Finding the biaxial strain in the (010) plane that gives Nb2CN (Imm2) a target density

The study seeks the biaxial strain in the (010) plane at which Nb2CN (Imm2) has a density of 8.02 g/cm³, within 0.03 g/cm³. We run PBE in Quantum ESPRESSO to find it. Runs are available at -1.5, 0, +1.5 and +3 % and at no other setting.

At 0 %, the first calculation yields 7.83 g/cm³.

It is known that stretching a crystal usually lowers its density. As the present result is too low, the search continues with -1.5 % and finds 8.04 g/cm³.

The result lies within the tolerance, which ends the search after two runs.

Interpolating between the runs, we expect exactly 8.02 g/cm³ at about -1.36 %.